## Screening crystals that contain scandium for a chosen effective electron mass

Runs with LDA in the unnamed code are used to find a crystal with an effective electron mass of 1.255 mₑ, within 0.070 mₑ. There are 13 crystals that contain scandium to choose from, and they are calculated one at a time. Earlier calculations give the band gap for every candidate. They are listed below.

| candidate | structure | band gap (eV) |
|---|---|---|
| Sc3In2N5 | R-3m | 1.10 |
| ScNbSiGeO8 | I-4m2 | 3.23 |
| ScAlGa2O6 | R3 | 3.98 |
| ScGaIn2O6 | R3 | 2.60 |
| SrSc2TiO6 | R32 | 2.30 |
| Sc6GaInN8 | Immm | 0.49 |
| ScInCdO4 | R3m | 1.31 |
| YSc2Al2N5 | Imm2 | 0.36 |
| ScAlO3 | P6_3/mmc | 4.03 |
| YScV2O8 | I-4 | 2.47 |
| ScAl2BiO6 | P4/mmm | 2.00 |
| LuSc2BiO6 | P4/mmm | 1.30 |
| ScGaO3 | P6_3/mmc | 3.02 |

Among crystals that contain scandium, a larger band gap mostly goes with a larger effective electron mass. The search uses this to pick candidates.

The search starts with Sc6GaInN8. The result is 0.229 mₑ.

The value is below the target. The next candidate should have a larger band gap. SrSc2TiO6 has 2.30 eV, and it gives 1.055 mₑ.

A straight line through the last two results puts the target at a band gap of about 2.74 eV. Among the remaining candidates, ScGaIn2O6 comes nearest, at 2.60 eV. It gives 0.296 mₑ.

Contrary to the rule of thumb, ScGaIn2O6 moved the result away from the target. Other factors besides the band gap play a part. The search goes on from here. We are below the target. We therefore move to a larger band gap. The candidate ScAlO3 has 4.03 eV and gives 1.297 mₑ.

This is within the tolerance. This crystal is the one sought.